Adjustment of share of Ge replaced by Si for a prescribed lattice parameter c of Ge3SnO8 (C2/m)

For Ge3SnO8 (C2/m), the share of Ge replaced by Si is to be found at which the lattice parameter c equals 4.532 Å to within 0.009 Å. The question is answered by calculations with SevenNet-0, using SevenNet 0.13.0. No settings other than 0, 33.3, 66.7 and 100 % were considered in the calculations.

The search is started at 0 %, where 4.583 Å is obtained.
A value that was too high was obtained in the first run, which used one of the two extreme settings. The remaining candidates all lay on one side, and 66.7 % was taken next. The result was 4.471 Å.
A linear estimate through the last two results gives about 30 %. The closest available setting, 33.3 %, is used next and yields 4.528 Å.
The target 4.532 Å is thereby reached within the tolerance, and no further runs were made.